Which of 13 crystals of space group Fm-3m has a longitudinal speed of sound of 2.27 km/s, within 0.20 km/s? The longitudinal speed of sound is calculated for one candidate at a time, with PBEsol in the unnamed plane-wave code.

Values of the mean nearest-neighbour distance from earlier calculations are given below for all candidates.

```
candidate  mean nearest-neighbour distance (Å)
Cr6Cu2CN                                2.0295
BaCa3                                   3.8501
Sc6Al2O                                 2.3714
KLiTa2O6                                2.1427
Rb2SeBr6                                2.8211
Ba2ZrTaO6                               2.2055
Cs2WCl6                                 2.6364
Sr2HfSiO6                               2.0151
Cs2LiLaF6                               2.3722
KBaTa2O6                                2.1812
Sc6Ga2O                                 2.3533
Sc6In2O                                 2.4006
Ba2TiSiO6                               2.0470
```

In the earlier results for crystals of space group Fm-3m, the longitudinal speed of sound was mostly lower for crystals whose mean nearest-neighbour distance is larger. This trend guided the order in which candidates were examined. The calculation for the first candidate, KBaTa2O6, yields 6.63 km/s. With the result too high, Rb2SeBr6 is taken next, as its mean nearest-neighbour distance of 2.8211 Å is larger. It gives 2.35 km/s. The target of 2.27 km/s is matched within the tolerance by this crystal, and the search was closed after two runs.